To find at which biaxial strain in the (001) plane the strain normal to the plane of MgW (Cmmm) comes to −0.559 %, within 0.070 %, we ran calculations with PBEsol in GPAW 26.7.0. The available settings are limited to -1.5, -0.75, +0.75 and +1.5 %, and no runs are possible between or beyond them.

The search begins at +1.5 %. The result is −0.688 %. With the result too low, the choice of the next setting follows from the fact that a crystal that is stretched in a plane usually gets thinner across it. Running +0.75 % gives −0.339 %. The search ends without a setting inside the tolerance. Settings +0.75 % and +1.5 % are neighbours, and their results bracket −0.559 % without either falling within range. Of the two, +1.5 % comes closest with −0.688 %. Interpolating linearly between them puts the target at about +1.22 %.